For Mo5SiB2 (I4/mcm), I searched for the biaxial strain in the (001) plane that sets its volume per atom to 12.89 Å³, within 0.03 Å³, using r2SCAN in the unnamed plane-wave code. Only the following settings could be computed: -2.4, -1.2, 0, +1.2 and +2.4 %.

At 0 %, the result is 12.57 Å³. So far the value was too low. It is well established that stretching a crystal usually gives it more volume, so the next setting to try was +1.2 %, and it gave 12.74 Å³. Drawing a straight line through the last two results, I expect the target near +2.3 %. I ran the closest available setting, +2.4 %, and got 12.90 Å³. That is close enough to the target of 12.89 Å³, so the search ends after three runs.